We look among 9 crystals of space group Fmm2 for one with a maximum zone-centre phonon frequency without LO shift of 240 cm⁻¹, within 5 cm⁻¹. Each candidate is calculated separately with PBE in GPAW.

Earlier calculations give the mean nearest-neighbour distance of each candidate, as listed in the table below.

```
candidate     mean nearest-neighbour distance (Å)
K2SnI3Br3                                  3.0084
Zn2Pb2TeSe3                                2.6431
Mg2Zn2TeSe3                                2.5461
Cs2Au2Br3Cl3                               2.7205
Ga2In2Te3Se                                2.7701
Cs2Cu2IBr5                                 2.7238
Na2SnI3Br3                                 2.8013
Rb2SnI3Br3                                 3.0385
Li3PSe2S2                                  2.2708
```

For crystals of space group Fmm2, earlier results suggest a simple rule: a larger mean nearest-neighbour distance usually means a lower maximum zone-centre phonon frequency without LO shift. We let this rule steer the search. For Li3PSe2S2, the first crystal we calculate, the maximum zone-centre phonon frequency without LO shift is 505 cm⁻¹. The value exceeds the target, so Na2SnI3Br3, with a larger mean nearest-neighbour distance of 2.8013 Å, comes next and gives 205 cm⁻¹. Drawing a straight line through the last two results, we expect the target at a mean nearest-neighbour distance of roughly 2.7394 Å. We take Cs2Cu2IBr5 (2.7238 Å) and obtain 277 cm⁻¹. Fitting a straight line to the last two results points to a mean nearest-neighbour distance of about 2.7636 Å. The nearest candidate left is Ga2In2Te3Se with 2.7701 Å, and we find 239 cm⁻¹. So this is the crystal we were looking for.